To find the biaxial strain in the (001) plane that gives B3AsN2 (I-4m2) a density of 4.65 g/cm³ (within 0.01 g/cm³), we ran a series of PBEsol calculations in VASP 6.6.1. Keep in mind that the calculations are available at -1.6, -0.8, 0, +0.8 and +1.6 % and at no other settings.

Run 1 is at 0 % and yields 4.61 g/cm³. At this point the result is too low. It is known that stretching a crystal usually lowers its density. Following that, the next run uses -1.6 %, and the value there is 4.73 g/cm³.

A straight line through the last two runs reaches the target at about -0.53 %. The nearest available setting is -0.8 %, which gives 4.67 g/cm³. The target of 4.65 g/cm³ is bracketed by -0.8 % and 0 %, two neighbouring settings, and no available setting hits it within the tolerance. We report -0.8 % as the closest, at 4.67 g/cm³. Drawing a straight line between the two results gives a crossing at about -0.53 %.

All of the runs discussed so far are summarised below, in the order in which they were performed.

| strain (%) | density (g/cm³) |
|---|---|
| 0 | 4.61 |
| -1.6 | 4.73 |
| -0.8 | 4.67 |